Calculations with PBE in CP2K are used to find a suitable strain along [001] under uniaxial stress for Zn2GeSnO6 (C2/m). The target is a band gap of 1.57 eV. The tolerance is 0.01 eV. The calculations start from structures that had already been relaxed with r2SCAN. Runs are possible only at the following settings: -2, -1, 0, +1 and +2 %.

A first calculation is made at -2 %. It returns 1.60 eV. The first run used the setting at one end of the range, and its value is too high. Only settings on one side of it remain. The next run uses -1 %. It gives 1.57 eV. The result matches the target of 1.57 eV within the tolerance. No further runs are needed.